The question here is at which biaxial strain in the (001) plane the volume per atom of Ba2LaNbO6 (C2/m) reaches 15.508 Å³, within 0.030 Å³. We answer it with PET-OMAD-S+D3(BJ) calculations in UPET 0.3.1. Runs can only be done at the following settings: -2, -1, 0, +1 and +2 %.

At 0 %, the first calculation gives 15.725 Å³. We know that stretching a crystal usually gives it more volume. With the current value too high, that points toward -1 %, which comes out at 15.600 Å³. A linear estimate from the last two runs gives about -1.7 %. The nearest setting we can use is -2 %, and it gives 15.453 Å³. Neither -2 % nor -1 % gets within the tolerance, even though the target of 15.508 Å³ lies between their results and no other setting sits between them. -2 % comes closest with 15.453 Å³. Drawing a straight line between the two results gives about -1.6 % for the target.